This search determines which of 8 crystals that contain silicon reaches a minimum direct gap of 0.967 eV within 0.200 eV. The minimum direct gap is obtained with PW91 in GPAW, for one candidate per run. Prior to these calculations, all structures were relaxed with PBEsol. Each candidate is listed with its mean atomic mass, which does not need to be calculated.

| candidate | mean atomic mass (u) |
|---|---|
| ScGaSi2O7 (C2) | 26 |
| TaSi2BiO8 (I-4m2) | 48 |
| MgSiO3 (Cm) | 20 |
| SiO2 (I4_1/amd) | 20 |
| Si3GeO8 (P-4) | 24 |
| NbSi2BiO8 (I-4m2) | 41 |
| ZnCdSi2O6 (R3) | 33 |
| Si2GeSnO8 (Pmmm) | 31 |

For crystals that contain silicon, earlier results indicate that mean atomic mass and minimum direct gap mostly move in opposite directions: a higher mean atomic mass goes with a smaller minimum direct gap. This relation is used to select candidates. Run 1, Si2GeSnO8: 2.155 eV. The value is too high. ZnCdSi2O6, with its higher mean atomic mass of 33 u, is calculated next and yields 3.212 eV. For ZnCdSi2O6, the deviation from the target increased, against the expected tendency. This shows that mean atomic mass is not the only factor. The search proceeds. To lower the result, NbSi2BiO8 is chosen, whose mean atomic mass is higher (41 u). Its value is 0.983 eV. The result agrees with the target of 0.967 eV within the tolerance. This crystal is therefore the one sought, found after three runs.